At which thickness of a film with (11-20) faces does the density of states near the Fermi level of NbWCN (P3m1) reach 0.51 states/eV per atom, within 0.02 states/eV per atom? Calculations with BLYP in SIESTA 5.4.2 are used to answer this. Before these calculations, all structures were relaxed with PBE. Calculations are available at 4.4, 5.9, 7.4 and 8.8 Å and at no other settings.

At 5.9 Å, the starting point, the result is 0.64 states/eV per atom.

This is too high. Since a single run does not show in which direction to move, a second run is made at 8.8 Å. It gives 0.52 states/eV per atom.

That is close enough to the target of 0.51 states/eV per atom, so no further run is needed.